Which of 8 crystals that contain silicon has a minimum direct gap of 1.478 eV, within 0.050 eV? Candidates are calculated one by one with WC in GPAW 26.7.0. Mean nearest-neighbour distance of the candidates, from earlier calculations:

```
candidate  structure  mean nearest-neighbour distance (Å)
SiSn6O8        F-43m                               1.9459
SiGe        wurtzite                               2.4006
Cu2SiS3       Cmc2_1                               2.1734
SiSn            P3m1                               2.5162
Si3As4         P-43m                               2.4049
SnSiO4          Cmmm                               1.8433
ZnSiP2         I-42d                               2.2796
SiC             Imm2                               1.7421
```

Earlier results on crystals that contain silicon show a trend: where mean nearest-neighbour distance is larger, minimum direct gap is mostly smaller. Candidates are chosen with this in mind.

SiSn is run first and gives 0.439 eV. This lies below the target. A crystal with a smaller mean nearest-neighbour distance is tried next: SiSn6O8, at 1.9459 Å. The result is 1.601 eV. The result is above target, so Cu2SiS3, with a larger mean nearest-neighbour distance of 2.1734 Å, is next. It gives 1.444 eV. That matches the target of 1.478 eV, so this crystal is the answer. Search closed after three runs.